Out of 11 crystals of three elements, I looked for one with a volume per atom of 41.2 Å³, within 0.8 Å³. Each candidate was calculated in turn using vdW-DF-cx in VASP.

For each candidate, the known mean atomic mass is shown in the table below.

| candidate | structure | mean atomic mass (u) |
|---|---|---|
| Zr2WSi2 | P4/mbm | 84 |
| HgPbS2 | P-4m2 | 118 |
| Cu2AgSn | P-6m2 | 88 |
| Ge2As2Te5 | P-3m1 | 104 |
| CrCuTe2 | P-3m1 | 93 |
| LaNbO3 | cubic perovskite | 56 |
| Na4Se5S | Cm | 52 |
| HgPbTe2 | P-4m2 | 166 |
| Cu4PdSn | F-43m | 80 |
| TaCrN2 | Imm2 | 65 |
| HgPbSe2 | P-4m2 | 141 |

In earlier results for crystals of three elements, the mean atomic mass and the volume per atom mostly rise together, with a higher mean atomic mass going with a larger volume per atom, and this guided the choice.

The calculation for Zr2WSi2, the first candidate, gives 16.8 Å³. Since the result is too low, I moved to HgPbTe2, whose mean atomic mass is higher at 166 u, and this gives 40.8 Å³. This lies close enough to the target of 41.2 Å³, so the search ended with this crystal after two runs.